Crystals of space group P4/mbm: search for a crystal with the required density

Which of 12 crystals of space group P4/mbm has a density of 5.89 g/cm³, within 0.20 g/cm³? Candidates were calculated one at a time using PBEsol in SIESTA.

For all candidates, the mean atomic mass was available beforehand, as listed below.

| candidate | mean atomic mass (u) |
|---|---|
| Hf2In5 | 133 |
| WS3 | 70 |
| LiTaO3 | 47 |
| La2CdRh2 | 119 |
| Lu2Pd2Pb | 154 |
| TiTa2Si2 | 93 |
| Ga5Mo2 | 77 |
| Lu2Pd2Sn | 136 |
| CrOsO6 | 42 |
| Lu2CdPd2 | 135 |
| SrZrO3 | 45 |
| TiNb2Si2 | 58 |

The candidates were ordered using a trend found in earlier results for crystals of space group P4/mbm: those with a higher mean atomic mass mostly had a higher density.

The search started with TiNb2Si2, which gave 6.27 g/cm³.

The value was above the target. LiTaO3 followed, with a lower mean atomic mass of 47 u, and yielded 6.98 g/cm³.

The rule of thumb failed for LiTaO3, whose result moved further from the target. The mean atomic mass was clearly not the only influence, and the search proceeded. With the result too high, the search moved to a lower mean atomic mass: CrOsO6 (42 u), which gave 6.02 g/cm³.

This crystal matched the requirement, and the search ended after three runs.